The aim is to find the biaxial strain in the (0001) plane at which Sn2TeSeS2 (P3m1) has an in-plane stress of -2.4 GPa, within 0.2 GPa. The runs were made with PBE+D3(BJ) in VASP. Runs are possible at -2, -1, +1 and +2 %, and not at any setting in between.

A first run is made at -1 %. It gives -1.1 GPa. Here the value is too high, and more stretching needs more tensile stress. This points to -2 % as the next setting, which yields -2.3 GPa. The target, -2.4 GPa, is reached within the tolerance, so the search ends.